Our aim is a crystal with a band gap of 4.5 eV, within 0.2 eV, among 9 crystals that contain nitrogen. We calculate candidates one after the other with HSE06@PBE in GPAW 26.7.0. A relaxation with r2SCAN+rVV10 provides the crystal structures for these calculations.

The table below lists the mean atomic mass of each candidate, which is already known.

| candidate | structure | mean atomic mass (u) |
|---|---|---|
| AlBN2 | Pmm2 | 16.5 |
| Al3B5P2N6 | P3m1 | 17.6 |
| AlB2N3 | Fmm2 | 15.1 |
| AlBN2 | C2/m | 16.5 |
| InB2N3 | Fmm2 | 29.7 |
| B2PN | P-6m2 | 16.7 |
| InBN2 | Aem2 | 38.4 |
| BN | Fmm2 | 12.4 |
| BN | R3m | 12.4 |

Earlier results for crystals that contain nitrogen show that those with a higher mean atomic mass mostly have a smaller band gap, and this guides the choice.

We start with Al3B5P2N6, which gives 0.6 eV.

We are below the target and move to a lower mean atomic mass: BN (Fmm2), at 12.4 u, yields 4.6 eV.

This crystal is the one the search looks for, so it ends here.